# Searching crystals that contain caesium for a target bulk modulus

Which of 12 crystals that contain caesium has a bulk modulus of 104 GPa, within 4 GPa? We calculate bulk modulus for one candidate at a time, at the SevenNet-l3i5 level with SevenNet. The table below lists the volume per atom of each candidate, known from earlier calculations.

| candidate | structure | volume per atom (Å³) |
|---|---|---|
| CsLiTa2O6 | P4/mmm | 13.3 |
| CsAlSiO4 | Pnc2 | 17.1 |
| CsRbGa6 | Cm | 26.5 |
| CsAlSiO4 | P6_3 | 16.6 |
| CsKSn2Br6 | P4/mmm | 40.3 |
| Cs2HgPbF6 | P4/mmm | 22.0 |
| Cs3K2AgSb2 | R-3m | 43.6 |
| Cs2RbI3 | I4/mmm | 57.9 |
| Cs2HfI3Br3 | R3m | 43.8 |
| CsSrFe4As4 | C2/m | 20.0 |
| CsRb3K2Br6 | Cmmm | 36.9 |
| CsTeSeO6 | Imma | 14.9 |

For crystals that contain caesium, earlier results show that a larger volume per atom mostly goes with a lower bulk modulus. This trend guides the choice of the next candidate.

The calculation for Cs2HgPbF6 comes first and returns 46 GPa.

Since the value is too low, CsTeSeO6 is tried next, having a smaller volume per atom of 14.9 Å³. It yields 101 GPa.

Since this agrees with the target of 104 GPa, the search ends with this crystal.